Which of 12 crystals that contain iron has a net spin moment per atom of 0.728 μB, within 0.060 μB? To find out, we run PBEsol calculations in VASP 6.6.1, one candidate per run.

From earlier calculations we already know the mean nearest-neighbour distance of each candidate:

| candidate | mean nearest-neighbour distance (Å) |
|---|---|
| ZrFePbBiO6 (Imm2) | 2.029 |
| In2Fe3 (R-3m) | 2.530 |
| Fe2CoNi4Pd (Pmmm) | 2.460 |
| Fe2P (antifluorite) | 2.232 |
| Fe6Co5Ni (Pmmm) | 2.420 |
| SrLaFe2O6 (R32) | 2.037 |
| MnFe3CoNi (Amm2) | 2.399 |
| Fe3GeN (Cmcm) | 1.986 |
| CeDyFe2Si2 (P4mm) | 2.489 |
| Fe6PdPt (P4/mmm) | 2.595 |
| ScTi2FeO6 (R3) | 1.955 |
| FeCoPd (Imm2) | 2.514 |

Because earlier results for crystals that contain iron show a larger mean nearest-neighbour distance mostly paired with a larger net spin moment per atom, the mean nearest-neighbour distance guides which candidate to try.

Starting with MnFe3CoNi, we get a net spin moment per atom of 1.800 μB.

The result exceeds the target, and the search turns to a smaller mean nearest-neighbour distance. The choice is Fe3GeN, at 1.986 Å, which yields 0.754 μB.

That matches 0.728 μB, so the search ends here after two runs.